Question: at which pressure does the band gap of ScGaS3 (P3m1) reach 2.367 eV, within 0.005 eV? We answer this with HSEsol calculations in VASP. We did not relax the structures again here. They had already been relaxed with PBE+D3(BJ). Runs are only possible at 0, 0.5, 1 and 1.5 GPa.

We start at 0 GPa. The result is 2.270 eV. Run one sat at the edge of the available settings. The value it gave was too low. So the search can only move one way from here. Next up is 0.5 GPa, which gives 2.304 eV. From a linear estimate, the target lies at about 1.43 GPa. We pick 1.5 GPa, the nearest available setting, and get 2.370 eV. This matches 2.367 eV within the tolerance. No further runs are needed.

The runs above are summed up in the next table. Rows follow the order of the runs.

```
pressure (GPa)  band gap (eV)
0                       2.270
0.5                     2.304
1.5                     2.370
```